The task was to determine at which strain along [100] under uniaxial stress MoPb2O5 (C2/m) has a density of 6.70 g/cm³ to within 0.01 g/cm³. I answered it with optB88-vdW runs in CP2K 2026.2. My runs are restricted to a fixed set of settings, namely 0, +1, +2 and +3 %.

Starting point: +2 %, result 6.68 g/cm³. So far the result is too low. It is known that stretching a crystal usually lowers its density. On that basis I continued with 0 %, which gave 6.74 g/cm³. A straight line through the last two runs reaches the target at about +1.3 %. The nearest available setting is +1 %, which gave 6.70 g/cm³. The result lies within the tolerance of the target, so no further runs are needed.